Which of 12 crystals that contain molybdenum has a density of states near the Fermi level of 0.83 states/eV per atom, to within 0.02 states/eV per atom? To answer this, candidates are calculated one after another with PBEsol, using VASP 6.6.1. Earlier calculations provide the mean nearest-neighbour distance for every candidate, as set out in the following table.

```
candidate,mean nearest-neighbour distance (Å)
MoPbO3 (cubic perovskite),2.15
CoPtMo2Si2 (R-3m),2.41
TiNi3Ru3Mo (P4mm),2.55
Hf3Mo2N5 (R-3m),2.20
MnMo3P4 (P-6m2),2.37
ReMo4 (C2/m),2.68
TaNbMo2Si4 (Pmmm),2.54
Zr2WMoN4 (Cm),2.19
Mo2GeC (P-4m2),2.12
Ti3MoSi4 (Pm),2.46
Ni4Mo (I4/m),2.50
ZrVMo2Si4 (Pmm2),2.54
```

For crystals that contain molybdenum, a larger mean nearest-neighbour distance has mostly been accompanied by a higher density of states near the Fermi level in earlier results. This relation is used to direct the search. The first candidate is TaNbMo2Si4, whose density of states near the Fermi level comes out as 0.59 states/eV per atom. As the value is too low, the search moved to a larger mean nearest-neighbour distance, taking ReMo4 (2.68 Å). The outcome was 0.82 states/eV per atom. As this agrees with the target of 0.83 states/eV per atom, the crystal in question is the one sought, found after two runs.